Which of 13 crystals that contain indium has a Debye temperature of 254 K, within 10 K? To find out, we calculate the Debye temperature with SevenNet-l3i5 in SevenNet, one candidate at a time.

Previous calculations provide a starting point: the mean nearest-neighbour distance of each candidate, shown here.

| candidate | mean nearest-neighbour distance (Å) |
|---|---|
| Lu3GaInN5 (R3m) | 2.31 |
| Sc2GaInSe6 (R3) | 2.59 |
| GaInAg2O4 (P2/c) | 2.08 |
| Ga4In2SbAs4P (Pm) | 2.50 |
| AlInMo6 (Pm-3) | 2.53 |
| InCuAgPt (Pmmm) | 2.81 |
| InFe3C (Pm-3m) | 2.09 |
| In7SbAs2P4 (Cm) | 2.62 |
| InCuAgSn (Pmn2_1) | 2.73 |
| ZnIn2SiO6 (R-3) | 1.91 |
| YGa2InO6 (Cm) | 1.97 |
| AlIn3Cu4O8 (C2/m) | 1.92 |
| In4SeS5 (C2) | 2.60 |

Past results for crystals that contain indium point the way, since a larger mean nearest-neighbour distance in these crystals has mostly come with a lower Debye temperature. Sc2GaInSe6 goes first, and its Debye temperature comes out at 183 K. Since the value falls short, we look for a smaller mean nearest-neighbour distance and choose Lu3GaInN5, with 2.31 Å. Its result is 403 K. The last two results, joined by a straight line, reach the target at a mean nearest-neighbour distance of about 2.50 Å. Among the remaining crystals, Ga4In2SbAs4P is nearest with 2.50 Å, giving 258 K. This is the crystal we were looking for.